Using PBE+D3(BJ) in the unnamed plane-wave code, we calculate the band gap of Bi2Sb4Te7Se2 (Cm) at several values of the biaxial strain in the (100) plane until it reaches 0.25 eV, within 0.01 eV. Here the available settings are -3, 0, +1.5 and +3 %, and results exist for no others.

At 0 %, the first run gives a value of 0.16 eV. The result falls short of the target, and one run cannot tell us which way to go. A second run at -3 % gives 0.00 eV. A linear estimate based on the last two runs gives about +1.7 %. The nearest possible setting, +1.5 %, yields 0.22 eV. Since the last step helped without reaching the target, we continue in the same direction to +3 %. The result is 0.26 eV. That is close enough to the target, and the search is complete after four runs. Interpolating between the runs, we estimate that a value of exactly 0.25 eV would lie at about +2.62 %.